For AlGa2InO6 (R3), the strain along [1-100] under uniaxial stress required to bring the minimum direct gap to 2.335 eV, within 0.009 eV, was established by a series of PBE calculations with CP2K. The search is limited to the values 0, +1, +2 and +3 %, at which calculations can be performed.

A value of 2.519 eV resulted from the initial run at 0 %.

The first run sat at the edge of the available settings and exceeded the target. The search therefore moved inward to +2 %, where the result was 2.404 eV.

Linear estimation from the last two runs gives approximately +3.2 %. The calculation was therefore performed at +3 %, the nearest setting available, and gave 2.336 eV.

This result agrees with the target within the tolerance, so that no further runs were required.